# Screening films that contain indium by ionisation energy

Using PBEsol in CP2K, we calculate the ionisation energy of 11 films that contain indium one at a time until one lies within 0.07 eV of 5.47 eV. These calculations start from structures relaxed with PBE. The table below lists the band gap of each candidate from earlier calculations.

```
candidate          crystal structure                     film  band gap (eV)
InAlN2(110)                    I-42d                    5.0 Å           0.61
In2O3(10-11)                    R-3c                    9.2 Å           0.80
LiInTe2(110)                   I-42d                    6.9 Å           1.60
Al5In2N7(0001)                     –  15 Å, In at the surface           0.43
Sc4AlInN6(010)                  Cmmm                   13.4 Å           0.35
Ga2InBiAs2(11-20)               P3m1                    4.3 Å           1.19
AlIn4P5(11-20)                   R3m                    6.2 Å           0.69
SrIn2As2(11-20)             P6_3/mmc                    8.6 Å           0.19
In3SbAsN(11-20)                 P3m1                    6.3 Å           0.27
InP(110)                 zinc blende                    8.4 Å           1.20
In2AsP(110)                    I-42d                    8.6 Å           0.97
```

Earlier results for films that contain indium suggest a rule. Those with a larger band gap mostly show a higher ionisation energy, and this steers the choice. We start with In3SbAsN(11-20) and obtain an ionisation energy of 4.83 eV. We need a higher value and therefore a larger band gap. The next candidate, InAlN2(110) (0.61 eV), yields 5.06 eV. The last two results, joined by a straight line, point to a band gap near 1.22 eV. Running InP(110), whose band gap of 1.20 eV is the nearest among those left, gives 5.38 eV. The value is too low. LiInTe2(110), with a larger band gap of 1.60 eV, comes next and gives 5.43 eV. LiInTe2(110) reaches 5.43 eV, close enough to 5.47 eV, after four runs.